**Matching a prescribed minimum direct gap within films that contain silicon**

Which of 14 films that contain silicon has a minimum direct gap of 0.495 eV, to within 0.100 eV? The minimum direct gap is obtained candidate by candidate from r2SCAN calculations in the unnamed code.

Each candidate's mean nearest-neighbour distance has been determined in earlier calculations. The values are as follows.

```
candidate       crystal structure    film  mean nearest-neighbour distance (Å)
SiGeO4(010)                P2_1/c   8.7 Å                               1.7576
LaSi(010)                    Pnma   4.0 Å                               2.6865
SiS2(110)                   I-42d  13.6 Å                               2.0959
Si3As3N(0001)              P6_3/m   5.7 Å                               2.0605
LaCoSi(100)                P4/nmm   4.0 Å                               2.2562
Sc2TiSiO7(010)                 Cm   4.3 Å                               1.7690
MgSiN2(11-20)                P3m1  10.8 Å                               1.7627
Mg4SiGe(101)               P4/mmm   3.6 Å                               2.7003
HfSiO4(110)              I4_1/amd  11.7 Å                               1.7099
MgSiO3(001)                  C2/m  22.2 Å                               1.6913
Sr2HfSiO6(110)              Fm-3m   5.5 Å                               1.9149
KAgSiO3(001)                 C2/c   5.0 Å                               1.8530
CdSiN2(010)                Pna2_1  13.3 Å                               1.8446
SiO2(001)                  rutile   8.1 Å                               1.6869
```

Earlier calculations on films that contain silicon indicate that mean nearest-neighbour distance and minimum direct gap mostly move in opposite directions: a larger mean nearest-neighbour distance usually accompanies a smaller minimum direct gap. The candidates are chosen accordingly.

Calculated first, CdSiN2(010) has a minimum direct gap of 2.143 eV. A result above the target calls for a crystal with a larger mean nearest-neighbour distance. The next candidate, LaCoSi(100) (2.2562 Å), gives 0.442 eV. This crystal thus meets the target of 0.495 eV within the tolerance and ends the search after two runs.